## Target minimum direct gap among crystals that contain oxygen

Among 12 crystals that contain oxygen, one with a minimum direct gap of 1.06 eV, within 0.08 eV, was sought. Each candidate was calculated in turn with revPBE+D3(BJ) in CP2K 2026.2. Relaxation of the structures had been done with PBEsol, ahead of the calculations listed here.

For all candidates the mean atomic mass was known in advance:

```
candidate,mean atomic mass (u)
ZnSnO3 (R-3),46.4
ZnGa4CdO8 (F-43m),41.8
GaAgO2 (P6_3/mmc),52.4
Mg2Zn3CdO6 (R3),37.8
SiO2 (Ima2),20.0
GaAgO2 (R3m),52.4
Ge3SnO8 (Cmmm),38.7
MgZnCdO3 (P3m1),41.7
In2O3 (Pbcn),55.5
AlGa3O6 (Cm),33.2
Ba8P4H2O (I4/mmm),82.7
MgZnO2 (Pmc2_1),30.4
```

The candidates were ordered using earlier results for crystals that contain oxygen: in those, a higher mean atomic mass mostly meant a smaller minimum direct gap.

MgZnO2 came first and gave a minimum direct gap of 2.18 eV. The value was above the target. A higher mean atomic mass was needed, and ZnGa4CdO8, at 41.8 u, gave 2.20 eV. Against the rule of thumb, ZnGa4CdO8 took the result further from the target. The mean atomic mass was clearly not the only factor, and the search continued. Since the value exceeded the target, GaAgO2 (P6_3/mmc), with its higher mean atomic mass of 52.4 u, was taken next, giving 1.91 eV. This was too high, so a crystal with a higher mean atomic mass came next: In2O3, whose mean atomic mass was 55.5 u. It gave 1.01 eV. The crystal sought had been found, after four runs.